Finding the strain along [001] under uniaxial stress that gives WSnO5 (Pm) a chosen minimum direct gap

At which strain along [001] under uniaxial stress does the minimum direct gap of WSnO5 (Pm) come to 1.252 eV, within 0.009 eV? We answer this with PBE calculations in VASP. We can run the calculation at -3.6, -2.4, -1.2 and 0 %, and at no other setting.

First run: at -1.2 %, the value is 1.121 eV.

Too low. A single run cannot show the direction. The next run is at -2.4 %. It yields 1.189 eV.

The linear estimate from the last two runs is about -3.5 %. We run the nearest setting, -3.6 %. The result is 1.249 eV.

This is close enough. The search is complete after three runs.

Each run described above appears once in the next table. The rows follow the order of the calculations.

```
strain (%)	minimum direct gap (eV)
-1.2	1.121
-2.4	1.189
-3.6	1.249
```